### Looking through crystals that contain lead for a set band gap

Among 13 crystals that contain lead, we look for a band gap of 0.594 eV, within 0.100 eV. Calculations with HSE06 in the unnamed plane-wave code handle one candidate at a time. Before these calculations, the structures had already been relaxed with r2SCAN+rVV10.

Before any calculation, the mean atomic mass of every candidate is at hand:

```
candidate   structure  mean atomic mass (u)
SnPb3Se4         C2/m                 132.0
ZnPbO2           P4mm                  76.1
ZnPb2H6        P2_1/c                  54.0
SrPbO2         Pmc2_1                  81.7
PbHCl2         P2_1/c                  69.8
SrPb3O4            Pm                  96.7
PbS         rock salt                 119.6
PbO            P6_3mc                 111.6
GePb3Se4           Pm                 126.3
AgPbSBr        P4/nmm                 106.8
AgPbSeBr       P4/nmm                 118.5
HgPbSe2         P-6m2                 141.4
GeSnPb6Se8         Cm                 129.1
```

Past calculations on crystals that contain lead point to a trend. A higher mean atomic mass mostly comes with a smaller band gap. This guides the choice of candidates. First up is SrPb3O4, with a result of 2.699 eV. The result is too high. The next pick is HgPbSe2, with a higher mean atomic mass of 141.4 u. It returns 0.000 eV. Drawing a straight line through the last two results suggests a mean atomic mass of about 131.6 u. Next is SnPb3Se4, which comes nearest with 132.0 u. It returns 0.336 eV. By a linear estimate, the target sits at a mean atomic mass of about 124.8 u. The best match left is GePb3Se4, whose mean atomic mass is 126.3 u. The calculation gives 0.623 eV. It lies within the tolerance, so this is the crystal that was sought. The search took four runs.